### Screening crystals that contain selenium for a target mean nearest-neighbour distance

Here is how I searched 8 crystals that contain selenium for a mean nearest-neighbour distance of 2.945 Å, within 0.020 Å. The runs used SevenNet-0 in SevenNet 0.13.0, one candidate at a time. Each candidate's mean atomic mass was already available:

```
candidate          mean atomic mass (u)
SnPbSe2 (P4/nmm)                  121.0
ZrSe2 (P4_2/nmc)                   83.1
TlCu2BSe4 (I-4)                    82.3
Zn4Se3S (Cm)                       66.3
Zn2CdSeS2 (Imm2)                   64.4
Zn5Cd3Se3S5 (Cm)                   66.3
Fe4Se3S3 (R32)                     55.6
Cd3Te2Se (I4/mmm)                 111.9
```

Earlier results help here. For crystals that contain selenium, those with a higher mean atomic mass mostly show a larger mean nearest-neighbour distance. So the mean atomic mass guides the search.

I started with Zn2CdSeS2, which gave 2.430 Å. That is too low, so I picked a crystal with a higher mean atomic mass: Cd3Te2Se, at 111.9 u. It gave 2.928 Å. That matches 2.945 Å within the tolerance. This is the one. It took two runs.